This search looks for the pressure at which the volume per atom of WSe2 (P6_3/mmc) equals 19.31 Å³, with a tolerance of 0.03 Å³. The calculations are done with PBE+D3(BJ) in the unnamed code. Only the settings 0, 0.5, 1, 1.5 and 2 GPa can be computed.

The search begins at 0 GPa, which gives 19.85 Å³. The current result is too high, and pressure lowers the volume per atom. This points to 1 GPa as the next setting. The run there gives 19.48 Å³. A linear estimate from the last two results puts the target near 1.46 GPa. The closest setting available, 1.5 GPa, gives 19.33 Å³. The target is reached at 1.5 GPa, which gives 19.33 Å³.